### Finding the strain along [1-100] under uniaxial stress that gives TaWMo2C4 (P-6m2) a target density

Question: at which strain along [1-100] under uniaxial stress does the density of TaWMo2C4 (P-6m2) come to 10.44 g/cm³, within 0.01 g/cm³? I answer it with PBEsol calculations in GPAW. I have no settings other than -3, -1.5, 0, +1.5 and +3 % to work with.

First run, at +3 %: 10.37 g/cm³. I need to correct a value that is too low. Given that stretching a crystal usually lowers its density, the setting to try is +1.5 %. It yields 10.39 g/cm³. The last step went the right way, only not far enough. At 0 % the result is 10.41 g/cm³. Right way, too small a step. I try −1.5 %, which gives 10.44 g/cm³. This result is within the tolerance, so no further runs are needed.